This section determines, by r2SCAN calculations in VASP 6.6.1, the share of C replaced by Ge that brings the volume per atom of C (diamond) to 20.2 Å³ with a tolerance of 0.9 Å³. The available runs are restricted to 0, 25, 50, 87.5 and 100 %.

Run one is made at 25 % and gives 8.6 Å³.

The value is too low. With only one point there is no indication of direction, so a second run follows at 50 %, giving 11.9 Å³.

The change was in the right direction but too small. A run further along, at 87.5 %, gives 19.8 Å³.

With this the target of 20.2 Å³ is met to within tolerance, and no further runs are needed.